# What biaxial strain in the (0001) plane gives SiGe2Sn (R3m) the volume per atom we want?

The question here is which biaxial strain in the (0001) plane brings the volume per atom of SiGe2Sn (R3m) to 24.02 Å³, within 0.05 Å³. We answer it with PBEsol calculations in VASP. The possible settings are -3, -2, -1 and 0 %. Runs at other values are not an option.

To begin with, a run at 0 % gives 24.77 Å³. Physics gives a clear hint here, since stretching a crystal usually gives it more volume. As the value so far is too high, the next step is −1 %, which yields 24.39 Å³. The linear estimate from the last two runs is about −2.0 %. The nearest setting to that is −2 %, and the run there gives 24.01 Å³. This is close enough to the target of 24.02 Å³, and the search stops.